The density of crystals of space group Fm-3m that contain oxygen and a search for a chosen value

My aim was to find a crystal among 10 crystals of space group Fm-3m that contain oxygen with a density of 7.242 g/cm³, allowing a deviation of 0.080 g/cm³. Each candidate was calculated separately with PBEsol in VASP.

For every candidate the mean atomic mass was known beforehand, as shown in the table.

\begin{tabular}{lr}
\hline
candidate & mean atomic mass (u) \\
\hline
BaLaFe2O6 & 48 \\
Ba2RuSnO6 & 59 \\
Sr2VGaO6 & 39 \\
La2TiCoO6 & 48 \\
Sr2MnBiO6 & 54 \\
LuNbPb2O6 & 78 \\
CaSn2PbO6 & 58 \\
Ba2ScRuO6 & 52 \\
BaCaTa2O6 & 64 \\
BaSrV2O6 & 42 \\
\hline
\end{tabular}

Among crystals of space group Fm-3m that contain oxygen, a higher mean atomic mass mostly goes with a higher density, according to earlier results. This helped me decide which candidate to try.

The search started with La2TiCoO6, whose density turned out to be 7.019 g/cm³. This was too low, so I chose a crystal with a higher mean atomic mass next: Sr2MnBiO6, whose mean atomic mass is 54 u. It gave 6.777 g/cm³. The result of Sr2MnBiO6 went against the trend I had assumed, which means the mean atomic mass does not explain everything. I continued with the remaining candidates. Because the result was too low, I looked for a higher mean atomic mass and chose CaSn2PbO6 at 58 u. I got 7.255 g/cm³. I took this crystal as the answer, having made three runs.